We sought the pressure at which the mean nearest-neighbour distance of AlGaAsP (Pmm2) reaches 2.376 Å, within 0.002 Å, using PET-OMat-S+D3(BJ) calculations in UPET. Runs are available at 0, 1.5, 3 and 4.5 GPa and at no other settings.

A calculation at 3 GPa gives a value of 2.362 Å.

The value obtained so far is too low. Since pressure usually brings the atoms closer together, the next run was made at 1.5 GPa, which gives 2.376 Å. This meets the target within the tolerance, and the search is therefore complete.